A survey of crystals of space group I4/mmm for a chosen longitudinal speed of sound

Calculations with the unnamed code at the PBEsol level are applied to 10 crystals of space group I4/mmm, one at a time, to find a crystal whose longitudinal speed of sound is 7.1 km/s within 0.1 km/s. For each of the candidates, the mean nearest-neighbour distance has already been calculated in earlier work, and these values are collected in the table below.

```json
[
  {"candidate": "Zr4CN3", "mean nearest-neighbour distance (Å)": 2.280},
  {"candidate": "VCo2Si2", "mean nearest-neighbour distance (Å)": 2.296},
  {"candidate": "HfCu2Si2", "mean nearest-neighbour distance (Å)": 2.402},
  {"candidate": "Ba2CaNb4PbO12", "mean nearest-neighbour distance (Å)": 2.179},
  {"candidate": "Ti2GaCu", "mean nearest-neighbour distance (Å)": 2.715},
  {"candidate": "NbW8", "mean nearest-neighbour distance (Å)": 2.723},
  {"candidate": "FeCo4Ni4", "mean nearest-neighbour distance (Å)": 2.443},
  {"candidate": "Nb2VCN2", "mean nearest-neighbour distance (Å)": 2.101},
  {"candidate": "W3Ge4", "mean nearest-neighbour distance (Å)": 2.639},
  {"candidate": "Ta3NbC4", "mean nearest-neighbour distance (Å)": 2.216}
]
```

For crystals of space group I4/mmm, earlier results show that the mean nearest-neighbour distance and the longitudinal speed of sound mostly move in opposite directions, with a larger mean nearest-neighbour distance usually coinciding with a lower longitudinal speed of sound, and the search made use of this.

Zr4CN3 is taken as the first candidate and yields 8.2 km/s. As the result exceeds the target, the search turns to a crystal with a larger mean nearest-neighbour distance, namely HfCu2Si2 (2.402 Å), and obtains 5.4 km/s. A straight line through the last two points indicates a mean nearest-neighbour distance of about 2.328 Å, and VCo2Si2, whose mean nearest-neighbour distance of 2.296 Å is the nearest among the rest, returns 7.1 km/s. This value matches the target of 7.1 km/s within the tolerance, so this crystal is the one sought.